# Strain along [11-20] under uniaxial stress needed for a chosen density in LiNbO2 (P6_3/mmc)

We look for the strain along [11-20] under uniaxial stress at which LiNbO2 (P6_3/mmc) has a density of 5.852 g/cm³, within 0.005 g/cm³. The runs use PBEsol in the unnamed code. The available settings are -3, -2, -1 and 0 %. No other settings can be run.

At 0 %, the first run gives 5.817 g/cm³. The current value is too low, and stretching a crystal usually lowers its density. We therefore try -1 % and get 5.852 g/cm³. The result meets the tolerance. We stop here.